Finding the right biaxial strain in the (001) plane for a chosen Fermi velocity in PdBi2 (I4/mmm)

We look for the biaxial strain in the (001) plane that gives PdBi2 (I4/mmm) a Fermi velocity of 8.726 ×10⁵ m/s, within 0.020 ×10⁵ m/s. Each run is a PBE+D3(BJ) calculation in the unnamed plane-wave code. Runs were possible at a fixed set of settings only. These were -2.4, -1.2, 0, +1.2 and +2.4 %.

At 0 %, the calculation gives 9.041 ×10⁵ m/s. That is too high. One run does not show which way to go, so we try +2.4 %. It gives 8.719 ×10⁵ m/s. The value is within the tolerance. No further runs are needed.